For GaIn3Se4 (P3m1), where does the band gap hit 0.39 eV, to within 0.01 eV, as we vary the strain along [1-100] under uniaxial stress? We find out with PBE+D3(BJ) in GPAW. We're limited here, because the only settings available for a run are -1.5, -1, -0.5 and 0 %.

We start at 0 %, which gives 0.36 eV. An extreme setting was tried first, and its value is too low. The search therefore moves to the remaining side, starting with -1 %, which yields 0.43 eV.

Drawing a straight line through the last two points puts the target near -0.43 %, so we go to -0.5 %, the closest available setting, and get 0.39 eV. That does it: at -0.5 % we get 0.39 eV, which meets the target of 0.39 eV, after three runs.